Finding a crystal with a target transverse speed of sound among crystals that contain phosphorus

Our question is which of 14 crystals that contain phosphorus has a transverse speed of sound of 2.067 km/s, allowing a tolerance of 0.090 km/s. We calculate the transverse speed of sound with PBEsol in VASP, one candidate after another. The following table lists the candidates together with their mean atomic mass, which is already known.

| candidate | structure | mean atomic mass (u) |
|---|---|---|
| CaRu2P2 | I4/mmm | 61 |
| K2ZnCdP2 | P-6m2 | 53 |
| Al3InP4 | P-43m | 40 |
| Al2AsP | P-4m2 | 40 |
| SrRu2P2 | I4/mmm | 70 |
| Zn2GaPN4 | I-4 | 36 |
| CdPbP2 | I-42d | 95 |
| In4BiSbP2 | Pmm2 | 106 |
| Be2SiSnP4 | I-4 | 36 |
| AlGaIn2As3P | Pmm2 | 73 |
| InB2AsP2 | P3m1 | 46 |
| WP | I4_1md | 107 |
| Al3InP4 | R3m | 40 |
| ScAlP2 | P4/mmm | 33 |

To choose among the candidates, we rely on earlier results for crystals that contain phosphorus. In those, a higher mean atomic mass has mostly been accompanied by a lower transverse speed of sound. We begin with Al2AsP, whose transverse speed of sound comes out as 3.725 km/s. The result is too high. Following our rule, we turn to CdPbP2, which has a higher mean atomic mass of 95 u, and obtain 2.049 km/s. This crystal therefore meets the target of 2.067 km/s within the tolerance, and the search stops after two runs.